Among 13 point defects in crystals that contain tungsten, one with a change in volume per atom of 4.07 %, within 0.20 %, is sought. The change in volume per atom is obtained with PBE+D3(BJ) in the unnamed code, one candidate per run.

Earlier calculations provide the distance to the site's neighbours of all candidates. They are collected in the table below.

```
candidate   crystal structure                      defect  mean distance to neighbours (Å)
Nb2W2Se3S5               P3m1                     12.5% V                             2.43
NbW2MoS8                 Pmm2  Br-doped, cell of 48 atoms                             2.58
NbWTe2Se2                P3m1  Ta-doped, cell of 24 atoms                             2.67
WSeS                     P3m1   P-doped, cell of 48 atoms                             2.43
WTeSe                   P-6m2  Bi-doped, cell of 24 atoms                             3.04
VWSe2S2                  P3m1                    12.5% As                             2.53
W4Te3Se5                   Cm  Cl-doped, cell of 24 atoms                             2.50
W3MoS8                   Imm2  Fe-doped, cell of 48 atoms                             2.29
W2Se3S                     Cm                      25% Nb                             2.55
NbWSe4                  P-6m2  Sb-doped, cell of 24 atoms                             2.71
VWSeS3                   P3m1  As-doped, cell of 24 atoms                             2.56
TaW3Te2S6                P3m1  Cl-doped, cell of 36 atoms                             2.47
WMoSe2S2                 P3m1  Br-doped, cell of 36 atoms                             2.63
```

Among point defects in crystals that contain tungsten, a larger distance to the site's neighbours has mostly gone with a larger change in volume per atom in earlier results. The choice of candidates follows this trend. The first candidate is VWSe2S2 with 12.5% As, with a change in volume per atom of -0.14 %. The result is too low, so the next candidate has a larger distance to the site's neighbours: Bi-doped WTeSe, at 3.04 Å. It gives 6.20 %. To bring the value down, Sb-doped NbWSe4 is calculated next, with a smaller distance to the site's neighbours of 2.71 Å. It yields 4.20 %. This crystal meets the target, which ends the search.